PBE calculations with VASP locate the biaxial strain in the (001) plane giving MgZnO2 (Cmmm) a density of 3.973 g/cm³ (tolerance 0.007 g/cm³). Calculations are available only at -1.6, -0.8, 0, +0.8 and +1.6 %.

A first calculation at 0 % yields 3.937 g/cm³. The result so far is too low. Given that stretching a crystal usually lowers its density, -1.6 % is run next and yields 4.005 g/cm³.

A linear estimate from the last two runs points to about -0.85 %. We run the nearest setting, -0.8 %, and obtain 3.971 g/cm³. This is within tolerance, and the search ends.